This search targets a strain normal to the plane of -1.660 % (within 0.200 %) for Re (hcp) by varying the biaxial strain in the (0001) plane. All runs use r2SCAN in the unnamed plane-wave code. I could only run calculations at -2.4, -1.2, +1.2 and +2.4 %, so the answer is restricted to these settings.

I start at +1.2 % and obtain -0.857 %. At this point my result was too high. It is known that a crystal that is stretched in a plane usually gets thinner across it, so the next setting I chose was +2.4 %, and it yielded -1.695 %. This matches the target of -1.660 % within the tolerance, so I stopped the search after two runs.